**Selecting a crystal with a prescribed volume per atom from crystals that contain gallium**

Which of 12 crystals that contain gallium has a volume per atom of 29.09 Å³, within 0.70 Å³? The volume per atom is calculated with AM05 in Quantum ESPRESSO for one candidate at a time. The candidates and their known mean atomic mass are listed in the table below.

```
candidate,structure,mean atomic mass (u)
YGaN2,P3m1,47
ZnGa3,Cu3Au type,69
InGaZnO4,R3m,45
GaAs,zinc blende,72
GaAlN2,P3m1,31
GaAlN2,R3m,31
AlGaIn2O6,P-6m2,42
GaAlSb2,R3m,85
GaP,wurtzite,50
AlGaIn2Sb3As,Amm2,96
GaAlSb2,P-4m2,85
GaInN2,P3m1,53
```

Among crystals that contain gallium, a higher mean atomic mass mostly goes with a larger volume per atom, according to earlier results. The search makes use of this. The first candidate is AlGaIn2Sb3As, with a volume per atom of 30.15 Å³. Too high a value calls for a lower mean atomic mass, so GaAlSb2 (P-4m2) (85 u) follows. It gives 28.96 Å³. This crystal matches the target 29.09 Å³, so the search stops here after two runs.